The question here is which of the 8 films that contain silicon comes to a work function of 4.0 eV, to within 0.1 eV. Calculations are done one candidate at a time, with LDA in GPAW 26.7.0.

The table below lists the mean nearest-neighbour distance of each candidate, taken from earlier calculations.

\begin{tabular}{lrrr}
\hline
candidate & crystal structure & film & mean nearest-neighbour distance (Å) \\
\hline
SrSi(100) & Cmcm & 7.1 Å & 2.795 \\
WMoSi4(110) & P4/mmm & 9.0 Å & 2.513 \\
HfSi(001) & Pnma & 7.8 Å & 2.517 \\
CoSi2(111) & fluorite & 15.3 Å & 2.277 \\
NaAlSi(100) & P4/nmm & 6.1 Å & 2.675 \\
NbSiC2(10-10) & P6\_3mc & 11.0 Å & 1.904 \\
Na2AlSi2Sn(100) & – & 8 Å, Sn at the surface & 2.688 \\
WSi2(110) & I4/mmm & 6.8 Å & 2.513 \\
\hline
\end{tabular}

Earlier work on films that contain silicon suggests that their mean nearest-neighbour distances and work functions mostly move in opposite directions, a larger mean nearest-neighbour distance going with a smaller work function. That guided the selection here.

First candidate: SrSi(100), 3.5 eV. As the result falls short of the target, the next candidate has a smaller mean nearest-neighbour distance. HfSi(001) (2.517 Å) yields 4.3 eV. Taking the last two results as points on a straight line places the target at a mean nearest-neighbour distance near 2.621 Å. With 2.675 Å, NaAlSi(100) is the nearest remaining candidate. It gives 4.0 eV. This crystal is therefore the one sought, and the search ends here.